Minimum direct gap across crystals that contain gallium: looking for a match

Question for this entry: which of the 13 crystals that contain gallium reaches a minimum direct gap of 0.408 eV (within 0.090 eV)? Each candidate gets its own r2SCAN calculation in GPAW 26.7.0. All geometries come from an earlier relaxation with PBE.

For each candidate I already have the mean atomic mass:

| candidate | mean atomic mass (u) |
|---|---|
| Al2GaInSb4 (P-42m) | 90.7 |
| AlGa3Sb4 (P3m1) | 90.4 |
| Ga4SbAsP2 (P-42m) | 67.2 |
| YGaO3 (R-3c) | 41.3 |
| GaBP2 (R3m) | 35.6 |
| AlGa3AsP3 (Cm) | 50.5 |
| Al2Ga2Sb3As (Cm) | 79.2 |
| Al2GaSb2As (P3m1) | 73.7 |
| Ga4Sb3P (P-43m) | 84.4 |
| GaIn2As2P (P3m1) | 80.0 |
| Ga2InB3N6 (P3m1) | 30.9 |
| Sc2AlGaN4 (Cm) | 30.3 |
| AlGa2InO6 (P-3m1) | 37.7 |

For crystals that contain gallium, earlier results suggest that when the mean atomic mass is higher, the minimum direct gap is mostly smaller. That guides my next pick.

For Ga4Sb3P, the first candidate, the result is 0.273 eV.

Below target. Next candidate: GaIn2As2P, mean atomic mass 80.0 u, which is lower. It gives 0.160 eV.

The result for GaIn2As2P moved away from the target, against the rule of thumb, so the mean atomic mass is not all that counts. To bring the value up I chose Al2GaSb2As, whose mean atomic mass of 73.7 u is lower. Its result is 0.467 eV.

That matches 0.408 eV within tolerance, so I have my crystal.